Target band gap among crystals that contain aluminium

Target: band gap of 0.4 eV (tolerance 0.1 eV). Candidates: 9 crystals that contain aluminium. Method: PBEsol, SIESTA, one candidate per run.

The table lists the formation energy of every candidate, taken from earlier calculations.

| candidate | structure | formation energy (eV/atom) |
|---|---|---|
| ScAlBi2O6 | C2/m | -2.2247 |
| KAlF4 | P4/mbm | -3.4311 |
| AlGaSbN | Pmc2_1 | -0.3261 |
| Al4SbAs2P | Cm | -0.3733 |
| Y2ScAlO6 | P4/mmm | -3.3172 |
| Al2B2PN3 | Pm | -0.7595 |
| YScAlN3 | C2/c | -1.8006 |
| Zr4Al2CN | P-3m1 | -1.0329 |
| GaAl3N4 | P3m1 | -1.4128 |

Earlier results for crystals that contain aluminium show that those with a higher formation energy mostly have a smaller band gap. This guides the choice of candidates.

1. Candidate 1: ScAlBi2O6, result 1.4 eV.
2. Above target. A candidate with a higher formation energy is taken: YScAlN3, formation energy = -1.8006 eV/atom, giving 0.4 eV.

The crystal sought has been found, after two runs.